**Locating a wanted ionisation energy among films with (010) faces**

Among 12 films with (010) faces, the search looks for an ionisation energy of 4.31 eV, within 0.05 eV. Each candidate receives its own calculation with PBEsol in GPAW 26.7.0. Before these calculations, a relaxation with LDA fixed the crystal structures.

Each candidate already has a calculated band gap from earlier work, listed here:

| candidate | crystal structure | film | band gap (eV) |
|---|---|---|---|
| ZnHg2Te2S(010) | – | 13 Å, S at the surface | 0.31 |
| Li3Zn2SbO6(010) | C2/m | 13.4 Å | 2.50 |
| ScInCu2O4(010) | C2/m | 8.1 Å | 0.83 |
| SrLiSb(010) | Pnma | 4.7 Å | 0.80 |
| Ga3AlAs4(010) | Cm | 9.9 Å | 1.32 |
| ZnHg2Te3(010) | – | 13 Å, Te at the surface | 0.72 |
| Al3GaSbAs3(010) | Cm | 10.2 Å | 0.57 |
| HfSnS3(010) | Pnma | 3.7 Å | 1.95 |
| Si2GeN4(010) | P2_1/m | 7.4 Å | 0.99 |
| Sb4Te3S3(010) | C2/m | 4.1 Å | 1.29 |
| Ge2Sb2Se5(010) | Cm | 11.2 Å | 0.47 |
| Ta2O5(010) | Cmmm | 6.4 Å | 1.69 |

Among films with (010) faces, a larger band gap mostly goes with a higher ionisation energy, according to earlier results. The search uses this to choose candidates.

SrLiSb(010) comes first and gives 3.28 eV. That is too low, so the next candidate has a larger band gap: Ta2O5(010), with a band gap of 1.69 eV. It gives 5.64 eV. A straight line through the last two results puts the target at a band gap of about 1.19 eV. Among the remaining candidates, Sb4Te3S3(010) comes nearest (1.29 eV) and gives 4.64 eV. The result exceeds the target. The search moves to a smaller band gap and takes Si2GeN4(010) (0.99 eV), which gives 5.63 eV. With Si2GeN4(010), the result drifts away from the target, so the rule based on the band gap does not hold here. Since the value lies above the target, the search picks ScInCu2O4(010), whose band gap of 0.83 eV is smaller. It gives 4.31 eV. The search ends here, after five runs, with this crystal as the answer.